Candidate search for a specified ionisation energy among films with (100) faces that contain oxygen

Among 11 films with (100) faces that contain oxygen, a crystal with an ionisation energy of 8.2 eV, within 0.2 eV, was sought. Candidates were calculated one after another using revTPSS in VASP. The crystal structures had been relaxed with PBEsol before these calculations.

Earlier calculations had already given band gap for every candidate. These values are listed below.

| candidate | crystal structure | film | band gap (eV) |
|---|---|---|---|
| LaCuSeO(100) | P4/nmm | 8.0 Å | 1.5 |
| Mg2SiSnO6(100) | – | 10 Å, Sn at the surface | 2.5 |
| TiO2(100) | Pbcn | 9.1 Å | 2.6 |
| TiSiO4(100) | Cmmm | 15.6 Å | 1.1 |
| TaAlO4(100) | C2/m | 11.6 Å | 4.1 |
| Mg2SnO4(100) | Pbam | 7.8 Å | 2.0 |
| TaNbO5(100) | Pmn2_1 | 3.8 Å | 2.9 |
| MgSiO3(100) | – | 10 Å, Si at the surface | 3.4 |
| MgTa2O6(100) | P4_2/mnm | 9.5 Å | 3.5 |
| Ba2Mn2Se2OF2(100) | I4/mmm | 4.2 Å | 0.8 |
| SiO2(100) | P2_1 | 8.7 Å | 5.5 |

Candidates were picked using a trend seen in earlier results for films with (100) faces that contain oxygen, where those with a larger band gap mostly showed a higher ionisation energy.

1. Starting with TiSiO4(100), the result was 7.5 eV.
2. The value was too low. The search moved to a larger band gap with LaCuSeO(100) (1.5 eV), which gave 3.6 eV.
3. The result for LaCuSeO(100) moved away from the target, against the rule of thumb, so band gap was not all that counted. The search continued. Since the last result fell short of the target, SiO2(100) was tried next, as its band gap of 5.5 eV was larger. It gave 8.3 eV.

Its result lay close enough to the target of 8.2 eV, so this was the crystal that was looked for.